# Finding the strain along [110] under uniaxial stress that gives RuO2 (rutile) a chosen mean nearest-neighbour distance

For RuO2 (rutile), the mean nearest-neighbour distance should reach 1.9250 Å, within 0.0008 Å. The task is to find the strain along [110] under uniaxial stress at which this happens. Each run is an LDA calculation in VASP 6.6.1. The set of possible settings is 0, +0.75, +1.5 and +2.25 %, and no others can be run.

I started at 0 %. This gives 1.9201 Å.

So far the result is too low. Since stretching a crystal usually moves its atoms apart, the next setting should be +0.75 %. The run with +0.75 % gives 1.9251 Å.

The result matches 1.9250 Å within the tolerance. So the search stops after two runs.

An interpolation between the runs gives about +0.735 % for exactly 1.9250 Å.